We next determine the pressure that gives Fe3Ni (Fm-3m) a mean nearest-neighbour distance of 2.4476 Å, within 0.0030 Å, through a series of EAM calculations in LAMMPS. Runs are available at 0, 3, 6, 9 and 12 GPa and at no other settings.

Beginning at 0 GPa, we find 2.4760 Å. The value so far is too high. Since pressure usually brings the atoms closer together, the next run moved to 6 GPa, which gave 2.4461 Å. This meets the target of 2.4476 Å within the tolerance, which concludes the search.